### Screening of crystals that contain gallium for a target band gap

We sought, among 13 crystals that contain gallium, a crystal with a band gap of 0.86 eV, within 0.10 eV. The band gap was calculated for one candidate at a time with WC in FLEUR MaX-R8.1. All calculations used structures that had been relaxed beforehand with LDA.

The following table gives the known mean atomic mass for every candidate.

| candidate | mean atomic mass (u) |
|---|---|
| La2GaInO6 (R-3) | 55.8 |
| LuAlGa2S6 (R3) | 53.4 |
| AlGaIn2O6 (R3) | 42.2 |
| Ga2CS (P3m1) | 45.9 |
| YGa5N6 (P3m1) | 43.5 |
| GaAgO2 (P6_3/mmc) | 52.4 |
| AlGaO3 (R3c) | 28.9 |
| AlGa2InS6 (R3) | 47.4 |
| AlGaIn2O6 (P-6m2) | 42.2 |
| LiGaO2 (P6_3/mmc) | 27.2 |
| GaAl3N4 (P-43m) | 25.8 |
| Ga3SbAsP (Imm2) | 72.8 |
| GaAlN2 (P-4m2) | 31.2 |

For crystals that contain gallium, earlier calculations indicate that the band gap is mostly smaller where the mean atomic mass is higher. This relation informed the order in which candidates were examined. The first calculation, for LiGaO2, yields a band gap of 2.90 eV. The value lies above the target. The next candidate, GaAgO2, has a higher mean atomic mass of 52.4 u and yields 0.80 eV. The search thus ends with this crystal, whose value agrees with the target of 0.86 eV within the tolerance.